Choosing biaxial strain in the (001) plane to set the density of BaCu2S2 (I4/mmm)

I search for the biaxial strain in the (001) plane that brings the density of BaCu2S2 (I4/mmm) to 5.730 g/cm³ ± 0.020 g/cm³, calculating with PBE in VASP. Runs are available at -3, -1.5, 0, +1.5 and +3 % and at no other settings.

My first run is at 0 %. It gives 5.635 g/cm³.

Result so far: too low. It is known that stretching a crystal usually lowers its density, which points to -1.5 %. That run gives 5.737 g/cm³.

This meets the target within the tolerance, which ends the search after two runs.

Between the runs, an interpolation puts the exact value of 5.730 g/cm³ at about -1.40 %.